This entry determines the pressure at which the lattice parameter a of CoPd3Si2Ge2 (Pm) reaches 5.569 Å, within 0.003 Å, using PBEsol calculations in GPAW. Calculations are available only at the following settings: 0, 3, 6 and 9 GPa.

At 9 GPa, the starting point, the result is 5.548 Å. At this point the value is too low. From physics, pressure usually shortens the lattice parameters, so 6 GPa comes next, with a result of 5.567 Å. The search is complete after two runs, since the result lies within the tolerance.